This search goes through 9 crystals of three elements to find one with an estimated Vickers hardness of 7.0 GPa, within 0.1 GPa. The estimated Vickers hardness is calculated with PET-OMat-S in UPET 0.3.1, one candidate at a time. Since the volume per atom of each candidate was calculated earlier, we can list it right away:

```
candidate  structure  volume per atom (Å³)
Si2Ge2Sn         R3m                24.718
Al2AsP            Pm                22.161
AlGeP           P3m1                21.855
Al5As2P3          Cm                21.878
Al2AsP           R3m                22.163
SiGeSn2         P3m1                28.984
Si5GeC4         Imm2                12.081
Si10GeC           Cm                18.714
Si3Ge8C           Pm                20.521
```

Here a trend helps: among crystals of three elements, a larger volume per atom mostly goes with a lower estimated Vickers hardness, according to earlier results. This guides which candidate to try next.

As a first try, Si3Ge8C gives 7.3 GPa. Because the result is too high, we choose AlGeP, whose volume per atom of 21.855 Å³ is larger. Its result is 7.0 GPa. Here AlGeP reaches 7.0 GPa and meets the target. In total, two runs were needed.